# Finding the share of La replaced by Y that gives LaIO (P4/nmm) the wanted density

We want to find the share of La replaced by Y at which LaIO (P4/nmm) has a density of 5.485 g/cm³, give or take 0.020 g/cm³. To find it, we run SevenNet-l3i5+D3(BJ) in SevenNet 0.13.0. The set of possible runs is limited to 0, 25, 50, 75 and 100 %.

Our first setting is 75 %, and it gives 5.595 g/cm³. That's too high, but one run doesn't tell us which way to go, so we try 25 % next. It gives 5.832 g/cm³. If we draw a straight line through the last two runs, it reaches the target at about 98 %. The nearest setting we can use is 100 %, and that gives 5.489 g/cm³. So the result falls within the tolerance, and the search is finished after three runs.